Calculations with r2SCAN in VASP 6.6.1 were made, one candidate at a time, to find which of 12 films with (010) faces that contain oxygen had an electron affinity of 3.76 eV within 0.20 eV. The candidates, with their band gap from earlier calculations, were as follows.

| candidate | crystal structure | film | band gap (eV) |
|---|---|---|---|
| HfTiO4(010) | P2_12_12 | 5.1 Å | 3.359 |
| Zr2HfTiO8(010) | Cmmm | 6.8 Å | 3.870 |
| TaVO5(010) | P2_1/m | 7.5 Å | 1.985 |
| Sc2HfGeO7(010) | Cm | 4.4 Å | 3.822 |
| CsO(010) | Immm | 9.5 Å | 1.620 |
| PbO2(010) | Pbcn | 14.8 Å | 0.379 |
| Cd2Ag3BiO6(010) | C2/m | 10.1 Å | 0.190 |
| YScO3(010) | P2_1/m | 3.7 Å | 4.061 |
| In2O3(010) | Pbcn | 11.1 Å | 0.699 |
| MgCd3O4(010) | Amm2 | 8.6 Å | 1.050 |
| ZnCdO2(010) | Cm | 5.1 Å | 1.360 |
| SiGeO4(010) | Pc | 21.2 Å | 3.531 |

Previous results for films with (010) faces that contain oxygen indicated that the electron affinity mostly fell as the band gap rose, those with a larger band gap having a smaller electron affinity. The search followed this. For TaVO5(010), the first candidate, the electron affinity came out as 4.96 eV. The value was above the target. A larger band gap was needed, and HfTiO4(010), at 3.359 eV, gave 3.65 eV. That result was within the tolerance, and the search among the crystals ended with this one.